Using ABINIT 10.8.3 and PBE, we search for the strain along [110] under uniaxial stress at which SnO2 (I4_1/amd) reaches a minimum direct gap of 1.887 eV within 0.006 eV. The crystal structures used here had previously been relaxed with PBEsol. Calculations are available only at the following settings: -3, -2, -1 and 0 %.

Starting at -2 %, the calculation yields 1.843 eV. The value is too low, but one result does not show the direction. A second run at -3 % gives 1.798 eV. A straight line through the last two runs reaches the target at about -1.0 %. The nearest available setting is -1 %, which gives 1.884 eV. The search ends at -1 % with 1.884 eV, after three runs.

Gathered in one place, the runs of this exercise are listed below in the sequence in which they were made.

```
strain (%)  minimum direct gap (eV)
-2                            1.843
-3                            1.798
-1                            1.884
```